Looking through films that contain palladium for a given maximum atomic spin moment

Among 11 films that contain palladium, we want the one that reaches a maximum atomic spin moment of 3.0 μB, within 0.1 μB. We compute the maximum atomic spin moment with PBE in VASP, one crystal after another. Earlier calculations tell us the density of states near the Fermi level of all the candidates. Let us write them down.

| candidate | crystal structure | film | DOS within 0.2 eV of the Fermi level (states/eV per atom) |
|---|---|---|---|
| Ni2Pd7(110) | – | 12 Å, Ni at the surface | 1.565 |
| CoNiPd(11-20) | P3m1 | 3.9 Å | 1.454 |
| Ni3Cu3Pd2(111) | – | 8 Å, Cu at the surface | 1.230 |
| CoNi3Pd2(010) | Amm2 | 7.5 Å | 1.504 |
| MnCo2Pd(110) | P4mm | 3.9 Å | 1.169 |
| Fe5Ni9Pd6(111) | – | 10 Å, Pd at the surface | 0.815 |
| MnCoPd2(110) | Pmmm | 6.7 Å | 0.992 |
| Co2Pd(10-10) | P6_3/mmc | 10.9 Å | 1.316 |
| NiPd2Pt2(100) | – | 8 Å, Ni at the surface | 1.742 |
| Fe3CoNiPd(010) | Amm2 | 7.4 Å | 1.066 |
| Ni2Pd(11-20) | P-3m1 | 6.6 Å | 1.793 |

Among films that contain palladium, a higher density of states near the Fermi level mostly goes with a smaller maximum atomic spin moment, judging by earlier results. That guides our choice here.

Our first calculation, for Co2Pd(10-10), gives a maximum atomic spin moment of 2.0 μB. The result is below the target, so we go for a lower density of states near the Fermi level. With Fe3CoNiPd(010), at 1.066 states/eV per atom, we get 3.0 μB. That is the one we want, so we stop the search after two runs.